### Searching over biaxial strain in the (001) plane for a target mean nearest-neighbour distance in GaWP (C2)

The aim here is to find the biaxial strain in the (001) plane that gives GaWP (C2) a mean nearest-neighbour distance of 2.4780 Å, within 0.0005 Å. I ran the calculations with r2SCAN in VASP 6.6.1. The settings are limited to 0, +1.5, +3 and +4.5 %, so any run has to use one of them.

I started at 0 %, which gave 2.4855 Å. My first run used a setting at one end of the available range, and its value was already too high. That left only the settings on one side, so I ran +1.5 % next, which gave 2.4807 Å. A straight line through the last two runs reaches the target at about +2.3 %. The nearest setting available is +3 %, and it gave 2.4782 Å. Since this lies within the tolerance, no further runs were needed. The search took three runs in total.